Which of these 10 crystals of three elements has an effective electron mass of 0.57 mₑ, give or take 0.01 mₑ? One candidate at a time, PBEsol calculations in VASP 6.6.1 answer that. The table below lists the band gap of each candidate, as known from earlier calculations.

| candidate | structure | band gap (eV) |
|---|---|---|
| HfSi2O6 | C222 | 5.0 |
| RbTlO2 | R-3m | 0.9 |
| HgSiO3 | C2/m | 0.5 |
| Al4SnO8 | C2/m | 3.5 |
| Be4TeSe3 | P-43m | 1.9 |
| Na3AgS2 | Ibam | 2.2 |
| Zn2SiO4 | Cmmm | 1.9 |
| Mg3Zn5Se8 | Pm | 1.6 |
| Hf3SnO8 | I-42m | 3.6 |
| RbNaS | P4/nmm | 2.3 |

For crystals of three elements, earlier results suggest that a larger band gap usually comes with a larger effective electron mass, so the choice follows that trend. First up is RbTlO2, which gives 0.27 mₑ. With the last result too low, Al4SnO8 follows (band gap 3.5 eV, which is larger), and it gives 0.40 mₑ. That is too low, so a crystal with a larger band gap comes next: HfSi2O6, whose band gap is 5.0 eV. It gives 0.57 mₑ. It falls within the tolerance, so the crystal has been found.